Finding the biaxial strain in the (001) plane that gives ZrTiO4 (I-4m2) a set band gap

Goal: a band gap of 3.63 eV ± 0.02 eV for ZrTiO4 (I-4m2), by varying the biaxial strain in the (001) plane. Calculations: G0W0@PBE, VASP. All structures had been relaxed with PBE first. Runs are possible only at -1, 0, +1 and +2 %.

The first run, at -1 %, gives 3.90 eV. Since the first run, at an end setting, already gave a value that is too high, only one side is left. Next: 0 %, giving 3.75 eV.

A straight line through the last two runs reaches the target near +0.8 %. The nearest available setting, +1 %, gives 3.63 eV. The target of 3.63 eV is met within the tolerance, and the search stops here.